Selecting a candidate by density from crystals of two elements

Question: which of 15 crystals of two elements has a density of 8.91 g/cm³, within 0.30 g/cm³? The density is calculated for one candidate at a time with r2SCAN+D3(BJ) in the unnamed plane-wave code. For guidance, the table gives the already known mean atomic mass of every candidate.

| candidate | mean atomic mass (u) |
|---|---|
| Bi8Te9 (R-3m) | 165.9 |
| BeO (P4_2/mnm) | 12.5 |
| TaS2 (R3m) | 81.7 |
| Sb2S3 (Pnma) | 67.9 |
| InP (zinc blende) | 72.9 |
| WSe2 (P6_3mc) | 113.9 |
| Ag3Au (I4/mmm) | 130.1 |
| Al2Te5 (C2/m) | 98.9 |
| CO (Pnma) | 14.0 |
| MoN (P6_3/mmc) | 55.0 |
| MoB (I4_1/amd) | 53.4 |
| TiS2 (Cm) | 37.3 |
| KO3 (I4/mcm) | 21.8 |
| La2O3 (Ia-3) | 65.2 |
| SiSe2 (CdI2 type) | 62.0 |

Guided by earlier results for crystals of two elements, where a higher mean atomic mass mostly came with a higher density, the search picks candidates accordingly. First up is Sb2S3, at 4.59 g/cm³. Since the result falls short, Ag3Au is chosen for its higher mean atomic mass of 130.1 u. Result: 12.76 g/cm³. From the last two results, a linear estimate calls for a mean atomic mass of roughly 100.8 u. Next is Al2Te5, with 98.9 u, returning 5.05 g/cm³. On a linear estimate, the target corresponds to a mean atomic mass of about 114.5 u. Running WSe2, the closest remaining candidate at 113.9 u, gives 9.14 g/cm³. Target of 8.91 g/cm³ met. This crystal is the one the search was after.